The task in this exercise is to find the strain along [110] under uniaxial stress that brings the density of BN (zinc blende) to 3.420 g/cm³, to within 0.007 g/cm³, using PBE as implemented in CP2K 2026.2. Calculations are available only at the following settings: -2.4, -1.2, 0, +1.2 and +2.4 %.

Starting at 0 %, the calculation yields 3.453 g/cm³.

Recall that stretching a crystal usually lowers its density. The value so far being too high, the next run takes +1.2 %, and the result is 3.420 g/cm³. This is within the tolerance, so the search ends.